A search among crystals of four elements for a given effective electron mass

The question is which of 8 crystals of four elements has an effective electron mass of 0.364 mₑ, within 0.010 mₑ. The effective electron mass is calculated with optB88-vdW in CP2K, one candidate at a time. Structural relaxation had been carried out separately, with r2SCAN+D3(BJ).

For each candidate the minimum direct gap is known from earlier calculations and appears in the following table.

\begin{tabular}{lrr}
\hline
candidate & structure & minimum direct gap (eV) \\
\hline
WMo3Se2S6 & Imm2 & 1.1 \\
W3MoTe2S6 & Pm & 1.4 \\
HfSn2SeS5 & P3m1 & 1.3 \\
W2TeSe2S & Cm & 1.2 \\
K2ZnSiH8 & P3m1 & 2.3 \\
ZrHfSn2S8 & Pm & 1.3 \\
Na4SrTe2F2 & P4/mmm & 0.5 \\
VReMo2S8 & Imm2 & 1.1 \\
\hline
\end{tabular}

Since earlier results for crystals of four elements mostly pair a larger minimum direct gap with a larger effective electron mass, the search is steered accordingly. The search starts with VReMo2S8, which gives 0.742 mₑ. Since the result lies above the target, the next candidate should have a smaller minimum direct gap. The choice is Na4SrTe2F2 (0.5 eV), giving 0.369 mₑ. With this value inside the tolerance, the search is complete after two runs.